# Finding a crystal with a given density among crystals of four elements

Among 11 crystals of four elements, we looked for one with a density of 4.033 g/cm³, allowing 0.300 g/cm³, and evaluated the candidates one by one with MACE-MPA-0 in MACE. The table gives the known mean atomic mass of every candidate.

```
candidate            mean atomic mass (u)
FeCo2Ni4Pt (P4mm)                   75.45
AlFeCoNi (P4mm)                     50.11
BaCuSnO4 (I4mm)                     54.80
ScTiAl2O6 (R3)                      24.28
Y2AlInN4 (P-4m2)                    46.96
MgZnSeS (P3m1)                      50.18
MgZnPb6Se8 (P2/m)                  122.79
Ti4Pt4SiGe3 (P-43m)                101.48
K3LiCr2O8 (P-3m1)                   25.44
CoPt5Si5Ge (Pm)                    103.95
LiZn4Bi2P (P4/mmm)                  89.67
```

For crystals of four elements, earlier results show a higher density mostly where the mean atomic mass is higher, so this trend guides the search.

We started with LiZn4Bi2P, which gives 5.357 g/cm³. The result exceeds the target, so the next choice was FeCo2Ni4Pt, with its lower mean atomic mass of 75.45 u. It gives 10.669 g/cm³. Against the rule of thumb, FeCo2Ni4Pt took the value further from the target, which shows that the mean atomic mass alone does not decide the outcome. The search went on. Since the result is too high, we chose ScTiAl2O6, whose mean atomic mass is lower at 24.28 u, and obtained 4.124 g/cm³. With this the target of 4.033 g/cm³ is met within the tolerance, and this crystal is the answer.